**Screening crystals that contain platinum by Fermi velocity**

We search among 13 crystals that contain platinum for one with a Fermi velocity of 8.663 ×10⁵ m/s within 0.100 ×10⁵ m/s, computing one candidate after the other with PBE in SIESTA. Earlier calculations give the volume per atom of each candidate, as the following table lists.

| candidate | structure | volume per atom (Å³) |
|---|---|---|
| CuPt3 | Cu3Au type | 14.719 |
| Ni2Pt | P-3m1 | 12.845 |
| Al3Pt | P2/m | 16.667 |
| Au3Pt | Cu3Au type | 17.570 |
| AuPt2Sn | Heusler | 17.766 |
| Cu2PtRh | I-4m2 | 13.613 |
| PtRu3 | Imm2 | 14.251 |
| PtIr | P4/mmm | 14.968 |
| AuPt | P4/mmm | 16.895 |
| PtW | P4/mmm | 15.597 |
| HfPt | CsCl type | 18.501 |
| LuPt3 | Cu3Au type | 17.041 |
| NbNiPt | Imm2 | 14.725 |

Among crystals that contain platinum, a larger volume per atom mostly goes with a higher Fermi velocity, according to earlier results. This guides our choice of candidates.

First we compute LuPt3 and find a Fermi velocity of 3.855 ×10⁵ m/s. Too low, so we turn to a larger volume per atom and pick AuPt2Sn (17.766 Å³). The result is 8.623 ×10⁵ m/s. That matches the target 8.663 ×10⁵ m/s within the tolerance, and the search stops at this crystal after two runs.